The mean nearest-neighbour distance of YSc4N5 (C2/m) is to be brought to 2.182 Å, within 0.007 Å, by choosing the thickness of a film with (100) faces. PBE calculations in VASP are used. Runs can be made at 4.7, 9.4, 14.1 and 18.8 Å only.

At 9.4 Å, the first result is 2.107 Å. The result is too low. A second run at 18.8 Å shows the direction. It gives 2.178 Å. This is close enough to the target. The search took two runs in all.